Which of 9 crystals of space group R3m reaches an effective electron mass of 0.43 mₑ, within 0.02 mₑ? Each candidate is calculated in turn with r2SCAN in VASP. Earlier calculations supply the minimum direct gap of the candidates, which the table below collects.

<table>
<tr><th>candidate</th><th>minimum direct gap (eV)</th></tr>
<tr><td>LiCNO</td><td>5.51</td></tr>
<tr><td>AlIn4As5</td><td>0.41</td></tr>
<tr><td>ZnHg2PbS4</td><td>0.78</td></tr>
<tr><td>YTaNi2Sn2</td><td>0.94</td></tr>
<tr><td>CdSnTe2</td><td>1.32</td></tr>
<tr><td>AlIn4P5</td><td>1.39</td></tr>
<tr><td>AlIn4Sb5</td><td>0.32</td></tr>
<tr><td>ZrGeC2</td><td>1.47</td></tr>
<tr><td>NaCNO</td><td>5.18</td></tr>
</table>

Since earlier results for crystals of space group R3m mostly pair a larger minimum direct gap with a larger effective electron mass, the search is steered accordingly. The search starts with AlIn4P5, which gives 0.11 mₑ. This result is too low, so a crystal with a larger minimum direct gap is taken next: NaCNO, with a minimum direct gap of 5.18 eV. It gives 0.63 mₑ. Since the result lies above the target, the next candidate should have a smaller minimum direct gap. The choice is ZrGeC2 (1.47 eV), giving 0.43 mₑ. This crystal matches the target, and the search ends here.